Matching a required density within crystals of space group R-3m

This memo covers a search through 13 crystals of space group R-3m for a density of 6.3 g/cm³, with a tolerance of 0.5 g/cm³. I run rev-vdW-DF2 calculations in Quantum ESPRESSO 7.5 on one candidate at a time.

The table below gives the known mean atomic mass of each candidate.

```
candidate  mean atomic mass (u)
TaW4                     183.26
BaSnCl4                   66.31
AuO2                      76.32
HfCdCl6                   62.95
Bi2S3                    102.83
Zn4P3                     50.63
As2Te2Se                  96.80
TiW4                     156.65
Bi2TeI                   168.12
ZrNCl                     46.89
AlTe                      77.29
Bi2Te3                   160.15
La2Te2S                  113.02
```

Among crystals of space group R-3m, a higher mean atomic mass has mostly gone with a higher density in earlier results, so I chose the next candidate on that basis.

For TaW4, the first candidate, I get 18.7 g/cm³.

Since the result is above the target, I picked a crystal with a lower mean atomic mass: HfCdCl6, at 62.95 u. It gives 3.0 g/cm³.

A straight line through the last two results puts the target at a mean atomic mass of about 88.24 u. Of the remaining candidates, As2Te2Se comes nearest (96.80 u), and it gives 6.0 g/cm³.

This crystal meets the criterion, so I stopped after three runs.